Crystals that contain hafnium: search for a given minimum direct gap

The question was which of 14 crystals that contain hafnium has a minimum direct gap of 3.404 eV, within 0.100 eV. We calculated the minimum direct gap for one candidate at a time with PBE in the unnamed plane-wave code.

From earlier calculations we had the following values of formation energy for the candidates.

| candidate | structure | formation energy (eV/atom) |
|---|---|---|
| HfTi2SnO8 | P2 | -2.7574 |
| MgHfAl2O6 | P4/mmm | -2.6098 |
| ZrHfSi2O8 | Pm | -2.9253 |
| KHf2BiO6 | C2/m | -2.5177 |
| Ba2HfTiO6 | Fm-3m | -3.2068 |
| HfTiInCuO6 | R3 | -2.2678 |
| HfGeO4 | P-4m2 | -2.2744 |
| Hf2SiSnO8 | I-4m2 | -2.6861 |
| Hf2Sn3O10 | Cmmm | -2.3284 |
| NaHf2HO5 | Cm | -2.6271 |
| ZrHfTi2O8 | C222 | -3.2158 |
| HfTi3O8 | C2/m | -3.1038 |
| BaSrZrHfO6 | F-43m | -3.2828 |
| HfSiC2 | P6_3mc | -0.0771 |

We used a trend from earlier results for crystals that contain hafnium: those with a higher formation energy mostly have a smaller minimum direct gap.

The search began with Hf2Sn3O10. Its minimum direct gap was 2.200 eV.

The value was below the target. We moved to a lower formation energy and took BaSrZrHfO6 (-3.2828 eV/atom), which gave 3.450 eV.

This crystal met 3.404 eV, which ended the search after two runs.